The aim is to find the strain along [100] under uniaxial stress at which Fe3NiB4 (Cm) has a transverse strain of -0.150 %, within 0.030 %. Method: MACE-MPA-0 in MACE 0.3.16. Calculations can be done at -1, -0.5, +0.5 and +1 % and at no other setting.

First run: -1 %, result 0.271 %. The current value is too high. It is known that a crystal that is stretched in one direction usually shrinks across it. This points to -0.5 %, and the run there gives 0.133 %.

By a straight line through the last two points, the target lies at about +0.53 %. +0.5 % is the nearest setting and gives -0.136 %. This is within the tolerance of the target, so the search ends.